# Setting the strain normal to the plane of Sc3Ir2RuP3 (Amm2) by varying the biaxial strain in the (010) plane

At which biaxial strain in the (010) plane does the strain normal to the plane of Sc3Ir2RuP3 (Amm2) reach 0.76 %, within 0.10 %? Runs with PET-OMAD-S in UPET 0.3.1 answer this. The choice is limited to -2, -1, +1 and +2 %, since calculations are possible at these settings and at no others.

Starting at −2 %, the result is 1.49 %. It is known that a crystal that is stretched in a plane usually gets thinner across it. Because the current value is too high, the next run used +1 % and obtained −0.68 %. Drawing a straight line through the last two results puts the target near −1.0 %. The run at −1 %, the nearest setting, gives 0.72 %. Since the result is within the tolerance, the search ends.

Taken together, the runs form the sequence shown in the table below, from first to last.

\begin{tabular}{lr}
\hline
strain (\%) & normal strain (\%) \\
\hline
-2 & 1.49 \\
1 & -0.68 \\
-1 & 0.72 \\
\hline
\end{tabular}